At which biaxial strain in the (110) plane does the density of Au (fcc) reach 19.384 g/cm³, within 0.009 g/cm³? We answer this with PET-OMAD-S calculations in UPET 0.3.1. Calculations exist for -2.4, -1.2, 0 and +1.2 % and for no other settings.

At 0 %, the first run gives 19.310 g/cm³. The current value is too low, and stretching a crystal usually lowers its density. We therefore try -1.2 % and get 19.384 g/cm³. The value is close enough. The search ends after two runs.